Tuning the volume per atom of Ta2Si (I4/mcm) through the biaxial strain in the (100) plane

At which biaxial strain in the (100) plane does the volume per atom of Ta2Si (I4/mcm) come to 16.30 Å³, within 0.03 Å³? Calculations with MACE-MPA-0 in MACE 0.3.16 answer this. The data set covers -1, 0, +1 and +2 % and no intermediate settings.

The search opens with a run at 0 %, which gives 16.20 Å³.

It is known that stretching a crystal usually gives it more volume. With the current value too low, the next setting is +1 %, and it gives 16.37 Å³.

Neither 0 % nor +1 % gives a result within the tolerance, even though these neighbouring settings enclose the target of 16.30 Å³. The better of the two is +1 %, at 16.37 Å³. A linear estimate between them puts the target at about +0.6 %.